The question is which of 10 crystals of two elements comes within 1 GPa of an elastic constant C44 of 24 GPa. Calculations with GFN1-xTB in tblite 0.8.0 check one candidate at a time.

From earlier calculations, the candidates have the following volumes per atom:

```
candidate           volume per atom (Å³)
Ge4Sn (I-4m2)                     25.806
SiGe11 (P3m1)                     24.133
Si3Sn5 (R3m)                      29.016
Si2Ge (P-3m1)                     22.700
BAs (zinc blende)                 13.057
Ge15Pb (P3m1)                     25.232
AlAs (Pa-3)                       19.387
BeTe (wurtzite)                   21.418
SiGe (zinc blende)                23.138
WSe2 (P6_3/mmc)                   18.849
```

Earlier results on crystals of two elements guide the selection. Where the volume per atom is larger, the elastic constant C44 is mostly lower.

1. The first calculation treats AlAs and yields 35 GPa.
2. The result exceeds the target. We move to a larger volume per atom and pick Si2Ge (22.700 Å³), which gives 37 GPa.
3. For Si2Ge, the value moves the wrong way. The volume per atom alone does not settle the outcome. Since the value is too high, we choose SiGe11, whose volume per atom is larger at 24.133 Å³. Its result is 28 GPa.
4. A straight line through the last two results puts the target at a volume per atom of about 24.770 Å³. Of the remaining candidates, Ge15Pb comes closest (25.232 Å³) and gives 25 GPa.

The value falls within the tolerance, which makes this the crystal the search looks for.